The task is to find, among 11 crystals of space group R3c that contain oxygen, a crystal whose minimum direct gap is 5.1 eV, to within 0.1 eV. Each candidate is calculated in turn with r2SCAN in VASP. The table below lists the formation energy of each candidate, taken from earlier calculations.

<table>
<tr><th>candidate</th><th>formation energy (eV/atom)</th></tr>
<tr><td>YScO3</td><td>-3.88</td></tr>
<tr><td>HfNiO3</td><td>-2.78</td></tr>
<tr><td>MgSiO3</td><td>-2.90</td></tr>
<tr><td>BiFeO3</td><td>-1.45</td></tr>
<tr><td>Ag3AsO3</td><td>-0.67</td></tr>
<tr><td>AlGaO3</td><td>-2.73</td></tr>
<tr><td>TiNiO3</td><td>-2.51</td></tr>
<tr><td>Ag3PO4</td><td>-1.26</td></tr>
<tr><td>ZnGeO3</td><td>-1.73</td></tr>
<tr><td>ZrNiO3</td><td>-2.69</td></tr>
<tr><td>YGaO3</td><td>-2.99</td></tr>
</table>

In earlier results for crystals of space group R3c that contain oxygen, the formation energy and the minimum direct gap have mostly moved in opposite directions, so that a higher formation energy usually means a smaller minimum direct gap. We follow this pattern when choosing the next candidate. First we calculate YGaO3 and obtain 4.7 eV. As the value falls short of the target, a crystal with a lower formation energy is chosen next. This is YScO3, at -3.88 eV/atom, and the result is 5.1 eV. Since the result lies within the tolerance of the target, this is the crystal we were searching for.